## Searching sheets that contain sulfur for a chosen effective hole mass

This search goes through 11 sheets that contain sulfur to find an effective hole mass of 0.753 mₑ, within 0.030 mₑ. One candidate is calculated at a time, using PBE+D3(BJ) in CP2K 2026.2. Earlier calculations give the minimum direct gap for each candidate, as listed below.

<table>
<tr><th>candidate</th><th>form</th><th>minimum direct gap (eV)</th></tr>
<tr><td>Sb6Te6Se2S</td><td>single layer</td><td>0.9</td></tr>
<tr><td>SnS2</td><td>single layer</td><td>1.8</td></tr>
<tr><td>Sn2SeS3</td><td>single layer</td><td>1.1</td></tr>
<tr><td>MgAl2S4</td><td>2 layers</td><td>2.2</td></tr>
<tr><td>LuBiS2O</td><td>2 layers</td><td>0.6</td></tr>
<tr><td>CaBiS2F</td><td>single layer</td><td>0.7</td></tr>
<tr><td>SnSeS</td><td>4 layers</td><td>0.7</td></tr>
<tr><td>In4TeSe2S</td><td>single layer</td><td>1.4</td></tr>
<tr><td>SI2O6</td><td>single layer</td><td>2.2</td></tr>
<tr><td>GeSnS4</td><td>single layer</td><td>1.2</td></tr>
<tr><td>GeSn3S8</td><td>single layer</td><td>1.2</td></tr>
</table>

Earlier results for sheets that contain sulfur show that those with a larger minimum direct gap mostly have a larger effective hole mass. This guides the choice of the next candidate.

For a start, GeSn3S8 is taken. Its effective hole mass is 0.424 mₑ.

Since the value is too low, MgAl2S4 is chosen next for its larger minimum direct gap, 2.2 eV. It gives 0.754 mₑ.

This crystal is the one that was looked for, and the search ends after two runs.